# Strain along [001] under uniaxial stress as a control parameter for the uniaxial stress of Mn3NiN (Pm-3m)

At which strain along [001] under uniaxial stress does the uniaxial stress of Mn3NiN (Pm-3m) reach 1.42 GPa, within 0.30 GPa? This section answers the question with PBEsol calculations in VASP. Calculations are available only at -1.5, -0.75, +0.75 and +1.5 %.

The search starts at −1.5 %, where the result is −3.70 GPa. It is known that more stretching needs more tensile stress. Given a result that is too low, the search continued with −0.75 %, which gave −1.75 GPa. A straight line through the last two runs reaches the target at about +0.47 %. The nearest available setting is +0.75 %, which gives 1.55 GPa. With this result inside the tolerance, the search is complete.